The task is to find, among 14 crystals that contain aluminium, a crystal with a band gap of 2.2 eV, within 0.1 eV. The band gap is computed for one candidate after another, using PBE in GPAW. Earlier calculations provide one number per candidate, the mean nearest-neighbour distance. The table shows them.

```json
[
  {"candidate": "Al5NiCuPt2", "structure": "P3m1", "mean nearest-neighbour distance (Å)": 2.49},
  {"candidate": "TiNbAl2Ru4", "structure": "P4/mmm", "mean nearest-neighbour distance (Å)": 2.65},
  {"candidate": "NbAl4C4", "structure": "P-3m1", "mean nearest-neighbour distance (Å)": 2.02},
  {"candidate": "AlGa4In3As8", "structure": "Pm", "mean nearest-neighbour distance (Å)": 2.53},
  {"candidate": "ScAlSb2", "structure": "R3m", "mean nearest-neighbour distance (Å)": 2.73},
  {"candidate": "LuAlAu", "structure": "half-Heusler", "mean nearest-neighbour distance (Å)": 2.82},
  {"candidate": "Al4AsP3", "structure": "P-4m2", "mean nearest-neighbour distance (Å)": 2.40},
  {"candidate": "YAlO3", "structure": "P6_3/mmc", "mean nearest-neighbour distance (Å)": 1.95},
  {"candidate": "BaSrAl8", "structure": "C2/m", "mean nearest-neighbour distance (Å)": 2.84},
  {"candidate": "HfAl2PbO6", "structure": "P4/mmm", "mean nearest-neighbour distance (Å)": 2.00},
  {"candidate": "Al3InAs4", "structure": "P-43m", "mean nearest-neighbour distance (Å)": 2.51},
  {"candidate": "YAl3P2N2", "structure": "Cm", "mean nearest-neighbour distance (Å)": 2.08},
  {"candidate": "Al2InAsP2", "structure": "Imm2", "mean nearest-neighbour distance (Å)": 2.43},
  {"candidate": "ScAl2InN4", "structure": "I-42m", "mean nearest-neighbour distance (Å)": 1.98}
]
```

Earlier results for crystals that contain aluminium show a trend. Those with a larger mean nearest-neighbour distance mostly have a smaller band gap. We use this to guide the choice. A first calculation for YAl3P2N2 yields a band gap of 0.8 eV. The result falls short of the target. The next candidate should have a smaller mean nearest-neighbour distance. We take ScAl2InN4, whose mean nearest-neighbour distance is 1.98 Å, and obtain 2.5 eV. A straight line through the last two results puts the target at a mean nearest-neighbour distance of about 2.00 Å. Of the remaining crystals, HfAl2PbO6 comes nearest, with 2.00 Å. It gives 2.2 eV. This lies within the tolerance. The search therefore stops at this crystal.